### Matching a target density in NiPdPt2Si4 (Pm) by varying the pressure

We want to find the pressure at which NiPdPt2Si4 (Pm) has a density of 10.24 g/cm³, allowing a tolerance of 0.05 g/cm³. The calculations use PBE in VASP 6.6.1. The calculations are restricted to the following settings: 0, 5, 10, 15 and 20 GPa.

The first run, at 0 GPa, gives 9.53 g/cm³. With the value too low, the choice of the next setting follows from the fact that pressure raises the density. Accordingly, 10 GPa is tried next, and it yields 10.05 g/cm³. From a straight line through the latest two values, the target falls at roughly 13.7 GPa. Running the nearest setting, 15 GPa, gives 10.27 g/cm³. The result is close enough to the target of 10.24 g/cm³, and the search stops after three runs.